PBEsol calculations with VASP locate the biaxial strain in the (0001) plane giving BaTiO3 (R3m) a minimum optical phonon frequency of 136.37 cm⁻¹ (tolerance 3.00 cm⁻¹). Calculations are available only at 0, +1.5, +3 and +4.5 %.

The first run, at 0 %, gives 171.24 cm⁻¹.
The first run, at an extreme setting, gave a value too high, so only settings on one side remain. +1.5 % is next and gives 154.31 cm⁻¹.
A straight line through the last two runs reaches the target at about +3.1 %. The nearest available setting, +3 %, gives 137.50 cm⁻¹.
With this result within tolerance, the search for 136.37 cm⁻¹ ends.

All runs described above are listed below in the order performed.

```
strain (%)  min. optical phonon at Γ (cm⁻¹)
0                                    171.24
1.5                                  154.31
3                                    137.50
```